Aim: find the share of Al replaced by Ga at which AlAs (rock salt) has a density of 4.478 g/cm³, within 0.080 g/cm³, using PBE in GPAW 26.7.0. Calculations can be done at 0, 25, 50, 75 and 100 % and at no other settings.

A first run at 25 % yields 4.935 g/cm³. The result is too high. To find the direction, a second run is made at 75 %, which gives 5.728 g/cm³. Turning to the other side, a run at 0 % gives 4.523 g/cm³. That is close enough to the target of 4.478 g/cm³, and the search stops after three runs.